Tuning the strain normal to the plane of WMoN2 (P-3m1) by biaxial strain in the (0001) plane

This study addressed the biaxial strain in the (0001) plane required for a strain normal to the plane of -1.2 % in WMoN2 (P-3m1), within 0.1 %. The strain normal to the plane was calculated with PBEsol using VASP. Only the settings -2, -1, +1 and +2 % were available for the calculations.

The first run, at +1 %, gave -0.6 %.

It is known that a crystal that is stretched in a plane usually gets thinner across it. As the current value was too high, +2 % was tried next and yielded -1.2 %.

The target of -1.2 % was thus met within the tolerance, and no further runs were made.